**Adjustment of strain along [1-100] under uniaxial stress to reach a target maximum zone-centre phonon frequency without LO shift in Sr2H3I (P-3m1)**

The question considered here is the strain along [1-100] under uniaxial stress at which Sr2H3I (P-3m1) attains a maximum zone-centre phonon frequency without LO shift of 935 cm⁻¹, with a tolerance of 2 cm⁻¹. Calculations with PBE, carried out in VASP, are used to answer it. Calculations are available only at -2, -1, 0, +1 and +2 %.

Starting at 0 %, the calculation gives 923 cm⁻¹. The value is too low, and one run alone does not indicate the direction of change. A second run at +2 % is therefore made, giving 915 cm⁻¹. The last two results, joined by a straight line, point to about -3.0 %. The nearest available setting is used, at -2 %, and gives 950 cm⁻¹. As the target falls between the values obtained at -2 % and 0 %, an intermediate run is made at -1 %. The result is 936 cm⁻¹. With this result inside the tolerance, the search is complete after four runs.

A complete list of the runs, in the order in which they were made, is given in the table below.

```
strain (%)  max. phonon at Γ, no LO shift (cm⁻¹)
0                                            923
2                                            915
-2                                           950
-1                                           936
```